Using PBE+D3 in GPAW, I searched 9 crystals with the zinc-blende structure for a band gap of 1.5 eV, within 0.2 eV, one calculation at a time. The structures themselves come from an earlier relaxation with PBE. The table gives the mean atomic mass of each candidate, which I knew beforehand:

| candidate | mean atomic mass (u) |
|---|---|
| CdTe | 120 |
| InAs | 95 |
| BeO | 13 |
| SiC | 20 |
| BeSe | 44 |
| InP | 73 |
| HgTe | 164 |
| GaSb | 96 |
| GaP | 50 |

Among crystals with the zinc-blende structure, earlier results suggest that a higher mean atomic mass mostly goes with a smaller band gap. That gave me a way to choose.

First up is CdTe, with a band gap of 0.6 eV.

That is too low, so next comes a crystal with a lower mean atomic mass: GaSb, with 96 u. It gives 0.0 eV.

The rule of thumb failed for GaSb, whose result moved away from the target. So the mean atomic mass is only part of the picture, and I continued. Falling short of the target, I turned to a crystal with a lower mean atomic mass, InP at 73 u. It gives 0.4 eV.

The result is below the target, so I picked GaP, whose mean atomic mass is lower at 50 u. It gives 1.6 eV.

This is the crystal I was looking for, and the search ends after four runs.